The question here is at which strain along [001] under uniaxial stress the volume per atom of B2PN (P-4m2) reaches 8.85 Å³, to within 0.01 Å³. We answer it with PET-MAD-S 1.6 calculations in UPET 0.3.1. The runs are restricted to 0, +1.5, +3 and +4.5 %. No other settings can be used.

A first calculation at 0 % yields 8.79 Å³. As stretching a crystal usually gives it more volume, and the result so far is too low, +1.5 % is tried next. It yields 8.85 Å³. The result lies within the tolerance, which ends the search after two runs.